Among 12 crystals of space group I-4, a crystal with a formation energy of -2.35 eV/atom, within 0.09 eV/atom, is sought. The candidates are calculated individually with r2SCAN in GPAW 26.7.0.

Earlier calculations provide the volume per atom for every candidate, as given in the following table.

| candidate | volume per atom (Å³) |
|---|---|
| Al4SeC2S | 15.9 |
| ZnCdSn2As4 | 26.7 |
| LiGa2CuSe4 | 22.6 |
| MgHgPb2As4 | 29.6 |
| Ge5SnPb4 | 31.0 |
| SiGeO4 | 15.3 |
| LaScTaNbO8 | 12.5 |
| CaCu2GeTe4 | 30.7 |
| CdHg4Te4Se | 34.2 |
| MgCdGe2As4 | 24.9 |
| AlAgSnTe4 | 33.8 |
| CdCu2GeTe4 | 28.6 |

Among crystals of space group I-4, a larger volume per atom has in earlier results mostly gone together with a higher formation energy. The search makes use of this tendency.

MgHgPb2As4 is calculated first. Its formation energy is -0.11 eV/atom.

Since the value exceeds the target, the next candidate has a smaller volume per atom. This is LaScTaNbO8 (12.5 Å³), which yields -3.38 eV/atom.

On a linear estimate from the last two results, a volume per atom of roughly 17.9 Å³ is required. The nearest remaining candidate is Al4SeC2S, at 15.9 Å³, which yields -0.67 eV/atom.

A linear estimate places the target at a volume per atom of about 13.8 Å³. The closest remaining choice, SiGeO4 with 15.3 Å³, returns -2.31 eV/atom.

This is the crystal that was sought, and the search ends here.